The target is an in-plane stress of 0.605 GPa for In2BiSb (R3m), within 0.100 GPa, and the setting to be found is the biaxial strain in the (0001) plane. All runs use PET-OMAD-S in UPET. The available settings are limited to -1.6, -0.8, +0.8 and +1.6 %, and no runs are possible between or beyond them.

The search begins at −0.8 %. The result is −0.576 GPa. The value so far is too low. Since more stretching needs more tensile stress, the next run moves to +0.8 %, which gives 0.604 GPa. That result is close enough to 0.605 GPa, and the search stops.